We look among 17 crystals that contain indium for one with a band gap of 0.407 eV, within 0.100 eV. The band gap is calculated with r2SCAN in VASP, one candidate after another. These calculations start from structures relaxed with PBEsol, not with the method used for the properties themselves. The table below gives the mean atomic mass of each candidate, which is known beforehand.

```
candidate    structure  mean atomic mass (u)
Sc2In3B3N8          Pm                  36.2
In2SnPb          I-42d                 138.9
Al2GaInO6           Pm                  33.5
AlGaIn2AsP3         Cm                  61.8
AlGaIn2S6           R3                  51.9
AlGa4In2P7        Imm2                  53.7
Ga2InAs3         I-4m2                  79.8
Ga4InSb3As2      I-4m2                  90.9
AlIn5N6           P3m1                  57.1
GaInB2N4           I-4                  32.8
K2NaInF6         Fm-3m                  33.0
InAs          wurtzite                  94.9
CrIn2O4         spinel                  49.4
Al2GaInNi4        Pmmm                  59.2
Al3InSb4          Pmm2                  85.4
InCuSn2O6         Pmm2                  51.2
InWO2             R-3m                  82.7
```

We know from earlier results that, within crystals that contain indium, a higher mean atomic mass usually comes with a smaller band gap, and we let this guide the choice.

For InAs, the first candidate, the calculation yields 0.177 eV. Too low. Following the rule of thumb, we move to a lower mean atomic mass and calculate Ga4InSb3As2 (90.9 u), which gives 0.150 eV. Contrary to the rule of thumb, Ga4InSb3As2 takes us further from the target. The mean atomic mass evidently does not decide the matter alone, and we continue. Since the value is too low, we choose Al3InSb4, which has a lower mean atomic mass of 85.4 u. The calculation yields 0.000 eV. Here the rule of thumb fails, since Al3InSb4 lies further from the target than before. Other factors besides the mean atomic mass play a part, and the search continues. Since the value is too low, we choose Ga2InAs3, which has a lower mean atomic mass of 79.8 u. The calculation yields 0.503 eV. This crystal therefore meets the target of 0.407 eV within the tolerance, and the search ends after four runs.